Which share of As replaced by Sb gives GaB5As6 (Cm) a volume per atom of 19.02 Å³, to within 0.20 Å³? This is determined by calculations with PBE in the unnamed plane-wave code. Runs are possible at 0, 33.3, 50, 83.3 and 100 % only.

Starting at 0 % gives 15.33 Å³. Because the first run sat at the edge of the range and its value was too low, the search can only move in one direction. 50 % is next and yields 17.55 Å³.

The last two results, joined by a straight line, reach the target at about 83 %. At 83.3 %, the nearest available setting, the result is 19.14 Å³. This matches the target within tolerance. Three runs in total.